Pressure required for a given density of ScTaO4 (Pc)

Calculations with SevenNet-l3i5, carried out in SevenNet, are used to find the pressure that brings the density of ScTaO4 (Pc) to 7.5 g/cm³, within 0.1 g/cm³. Runs exist for 0, 3, 6 and 12 GPa only.

The search begins at 3 GPa, with a result of 7.3 g/cm³.

So far the result is too low, and pressure raises the density. The search therefore moves to 12 GPa, which gives 7.7 g/cm³.

The last two runs, joined by a straight line, point to roughly 7.5 GPa. 6 GPa is the closest setting available and yields 7.5 g/cm³.

That result meets the target of 7.5 g/cm³ within the tolerance, so no further runs are needed.